### Target volume per atom for Y2Ni3PCl (R3m): search over strain along [0001] under uniaxial stress

For Y2Ni3PCl (R3m), the strain along [0001] under uniaxial stress giving a volume per atom of 17.58 Å³ within 0.01 Å³ is located by calculations with PBE in GPAW. Runs can be performed at -2, -1, 0, +1 and +2 %, and at no other setting.

The first run, at 0 %, gives 17.62 Å³. It is known that stretching a crystal usually gives it more volume. As the value was too high, the search moved to -2 %, and the result was 17.54 Å³.

A linear estimate based on the last two runs points to about -1.0 %, and the nearest available setting, -1 %, yields 17.58 Å³. This lies within the tolerance of the target value, and the search ends here.

The table below lists all runs described above, in the order in which they were made.

```json
[
  {"strain (%)": 0, "volume per atom (Å³)": 17.62},
  {"strain (%)": -2, "volume per atom (Å³)": 17.54},
  {"strain (%)": -1, "volume per atom (Å³)": 17.58}
]
```